For ScAlInN3 (P3m1) I look for the thickness of a film with (11-20) faces that brings the band gap to 0.335 eV within 0.005 eV. The runs are PBEsol calculations done in Quantum ESPRESSO. Calculations can be done at 4.7, 6.2, 7.8 and 9.4 Å and at no other settings.

At 7.8 Å the result is 0.346 eV. That is too high, and one run does not show which way to go, so I make a second run at 4.7 Å. It gives 0.000 eV. With the target enclosed by the runs at 4.7 Å and 7.8 Å, I take 6.2 Å from the interval between them and obtain 0.334 eV. With this value inside the tolerance, the search is complete after three runs.